Target: a formation energy of −3.0014 eV/atom, within 0.1000 eV/atom. Candidates: 13 crystals of four elements. Method: PBE in CP2K, one candidate per run.

From earlier calculations, the candidates have the following mean nearest-neighbour distances:

```
candidate,mean nearest-neighbour distance (Å)
Ni3PdSi2Sn2 (Pm),2.394
Cd3TeSeS (P3m1),2.666
Zr2NbV2Re (C2/m),2.785
LuSc2AlO6 (R3),2.005
LaSc2S4Cl (P4/mmm),2.558
Zn4Te2SeS (Pmm2),2.496
HfTi2V2Si3 (Pm),2.542
HfTi2PbS6 (P4/mmm),2.544
Al2In2Sb3P (Pmm2),2.613
ScTaPb2O6 (Pmm2),2.064
BiSb3Te4Se2 (Pm),2.939
In2B2SbN3 (Amm2),1.762
LaYAl2O6 (I-42m),2.014
```

In earlier results for crystals of four elements, those with a larger mean nearest-neighbour distance mostly have a higher formation energy. The choice of candidate follows this trend. Candidate one is ScTaPb2O6, at −2.4014 eV/atom. Above the target. Next is LuSc2AlO6, whose mean nearest-neighbour distance is smaller at 2.005 Å, giving −3.3447 eV/atom. Below the target. Next is LaYAl2O6, whose mean nearest-neighbour distance is larger at 2.014 Å, giving −3.2404 eV/atom. After three runs, the search stops without a result. The results and the search rule place the wanted mean nearest-neighbour distance between 2.014 Å and 2.064 Å. None of the untried candidates lies in this interval. The nearest value came from LaYAl2O6: −3.2404 eV/atom.